At which pressure does the lattice parameter a of HfSnSO2 (P4/mmm) reach 4.055 Å, within 0.002 Å? I answer this with PET-OMat-S calculations in UPET 0.3.1. Available settings: 0, 2, 4 and 6 GPa. Calculations at other settings are not possible.

Starting at 0 GPa, I get 4.099 Å. Result so far: too high. It is known that pressure usually shortens the lattice parameters, which points to 4 GPa. That run gives 4.068 Å. A linear estimate from the two latest runs gives about 5.7 GPa. The closest setting I can use is 6 GPa. It gives 4.054 Å. The value is close enough to 4.055 Å, so I end the search after three runs.